We want to find the pressure at which C (P6_3/mmc) has a change in volume per atom of -0.4 %, give or take 0.1 %. To get there we run PBEsol calculations in GPAW 26.7.0. Keep in mind that runs are possible only at 2, 4, 6 and 8 GPa, and at no other setting.

The first run is at 4 GPa, and it gives -0.9 %. The result is too low, and we need a second point to know which way to move. At 2 GPa we get -0.4 %. Close enough, so no further runs are needed.